# Finding a crystal with a required maximum zone-centre phonon frequency without LO shift among crystals of space group P3m1 that contain silicon

Here we search 10 crystals of space group P3m1 that contain silicon for one with a maximum zone-centre phonon frequency without LO shift of 424.5 cm⁻¹, accepting a deviation of 20.0 cm⁻¹. The calculations, made one candidate at a time, use PBEsol in VASP. We already know the mean atomic mass of all candidates. It is listed below.

| candidate | mean atomic mass (u) |
|---|---|
| BaTlSiH | 92.7 |
| MoSiC2 | 37.0 |
| CaGaSiH | 34.7 |
| BaSiCO | 48.4 |
| HfMoSi | 100.8 |
| SiGe3 | 61.5 |
| Si3Ge | 39.2 |
| TaVSi | 86.7 |
| Si7C | 26.1 |
| Si5Ge | 35.5 |

Within crystals of space group P3m1 that contain silicon, earlier results show that the maximum zone-centre phonon frequency without LO shift is mostly lower when the mean atomic mass is higher. This observation guides the choice that follows.

1. The first candidate is MoSiC2, with a calculated maximum zone-centre phonon frequency without LO shift of 803.7 cm⁻¹.
2. Since the value is too high, the next candidate should have a higher mean atomic mass. We take TaVSi (86.7 u) and find 412.0 cm⁻¹.

With this result we have found the crystal we were looking for, and no further candidates need to be examined.